### Selecting a crystal from crystals that contain chromium by its transverse speed of sound

The target is a transverse speed of sound of 2.824 km/s, within 0.090 km/s, and the candidates are 10 crystals that contain chromium. Calculations with SevenNet-l3i5 in SevenNet are run for one candidate after another.

For each candidate, the volume per atom is already known from previous calculations and is listed below.

| candidate | volume per atom (Å³) |
|---|---|
| Cr2CoPb (Heusler) | 15.26 |
| CrFeCo6Si8 (R3) | 11.07 |
| Hf4Cr2C3N3 (Pm) | 11.37 |
| Cr2WMoN4 (P3m1) | 9.35 |
| CrMoN2 (Cc) | 9.21 |
| MnCrSe2 (P4/mmm) | 19.07 |
| MnCrAs2 (P-3m1) | 16.33 |
| HfTiCr2N4 (P2/m) | 9.53 |
| TiCr4CN4 (P3m1) | 8.60 |
| CrFeTe2 (Pmma) | 20.36 |

Among crystals that contain chromium, a larger volume per atom has mostly gone with a lower transverse speed of sound in earlier results. This trend guides the choice of candidates.

1. The search begins with CrMoN2, which gives 4.340 km/s.
2. Since the value is too high, a candidate with a larger volume per atom is chosen next. This is MnCrAs2, whose volume per atom is 16.33 Å³, and its result is 2.769 km/s.

That meets the target of 2.824 km/s within the tolerance, and the search stops after two runs.